At which strain along [0001] under uniaxial stress does the c-axis product of resistivity and mean free path of LaAl2Ge2 (P-3m1) reach 69.3 ×10⁻¹⁶ Ω m², within 1.0 ×10⁻¹⁶ Ω m²? I answer this with r2SCAN calculations in the unnamed code. Runs are available at -2, -1, 0, +1 and +2 % and at no other setting.

My first run, at 0 %, gives 74.8 ×10⁻¹⁶ Ω m². This is too high, and one run does not tell me which way to go. So I make a second run at +1 %, which gives 68.8 ×10⁻¹⁶ Ω m².

This meets the target of 69.3 ×10⁻¹⁶ Ω m² within the tolerance, and the search stops. Between the runs, an interpolation puts the exact value of 69.3 ×10⁻¹⁶ Ω m² at about +0.92 %.